The goal is a minimum direct gap of 1.52 eV for WSe2 (P6_3/mmc), give or take 0.01 eV. The question is what number of layers gets there. We use PBE calculations in FLEUR to find out. A separate method, rVV10, was used earlier to relax the crystal structures. Runs were possible at a fixed set of settings only. These were 1, 2, 3 and 4 layers.

A first calculation at 3 layers gives 1.45 eV.

The result is below the target. We need a second point to learn the direction. At 1 layer, we get 1.52 eV.

The value is within the tolerance. No further runs are needed.